Our question is which of 11 crystals that contain boron has an elastic constant C33 equal to 230.9 GPa, within a tolerance of 7.0 GPa. We answer it by calculating one candidate at a time, with PET-OMAD-S in UPET.

For each candidate, the formation energy is known from earlier calculations and is shown below.

```
candidate         formation energy (eV/atom)
Ga2BSb3 (P3m1)                         0.172
AlIn4BAs6 (P3m1)                      -0.018
Ga3InB2P6 (P3m1)                      -0.103
MgB2 (P6/mmm)                         -0.139
In2BP3 (P3m1)                          0.105
Ga2BP3 (P3m1)                         -0.205
In2BSb3 (I-4m2)                        0.265
B5As2PN2 (R3m)                        -0.097
BSi2As (I-42d)                        -0.072
GaBAs2 (R3m)                           0.040
Ga2BAs3 (P3m1)                        -0.041
```

Earlier results for crystals that contain boron show that those with a higher formation energy mostly have a lower elastic constant C33. We use this trend to guide our choice.

1. A first calculation is made for In2BP3. The result is 187.3 GPa.
2. This is too low, so we next choose a crystal with a lower formation energy: GaBAs2, whose formation energy is 0.040 eV/atom. It gives 204.0 GPa.
3. Assuming a straight line through the two most recent points, the target should correspond to a formation energy of about -0.065 eV/atom. We therefore calculate BSi2As, whose formation energy of -0.072 eV/atom is closest, and obtain 175.2 GPa.
4. The value for BSi2As lies further from the target than before, so the formation energy cannot be the only consideration. We nevertheless continue with the search. We are below the target, so we look for a lower formation energy. The choice falls on MgB2, with -0.139 eV/atom, which gives 305.4 GPa.
5. The last two results define a straight line, which reaches the target at a formation energy of approximately -0.101 eV/atom. The remaining candidate nearest to this is Ga3InB2P6, with -0.103 eV/atom, and it gives 232.6 GPa.

This completes the search: Ga3InB2P6 reaches 232.6 GPa, which meets the target. It took five runs in all.